Exercise: which of 8 films with (110) faces that contain ruthenium has a density of states near the Fermi level of 0.56 states/eV per atom, within 0.03 states/eV per atom? The density of states near the Fermi level is calculated with LDA in SIESTA, one candidate at a time.

Earlier calculations give the mean nearest-neighbour distance of each candidate. They are listed below.

| candidate | film | mean nearest-neighbour distance (Å) |
|---|---|---|
| Ti2IrRu(110) | 9 Å, Ir at the surface | 2.572 |
| Fe2NiRu(110) | 8 Å, Ni at the surface | 2.379 |
| Fe2RhRu(110) | 8 Å, Rh at the surface | 2.479 |
| Fe2RuOs(110) | 8 Å, Os at the surface | 2.497 |
| FeRu(110) | 8 Å, Ru at the surface | 2.466 |
| Ti2RhRu(110) | 9 Å, Rh at the surface | 2.569 |
| TiRu(110) | 9 Å, Ru at the surface | 2.560 |
| Ti2NiRu(110) | 9 Å, Ni at the surface | 2.494 |

To choose, we look at earlier results for films with (110) faces that contain ruthenium. There, a lower density of states near the Fermi level mostly goes with a larger mean nearest-neighbour distance.

For Fe2RhRu(110), the first candidate, we get 1.49 states/eV per atom. We are too high. A crystal with a larger mean nearest-neighbour distance should help. Ti2IrRu(110) has 2.572 Å and gives 0.54 states/eV per atom. This is the crystal sought. We found it after two runs.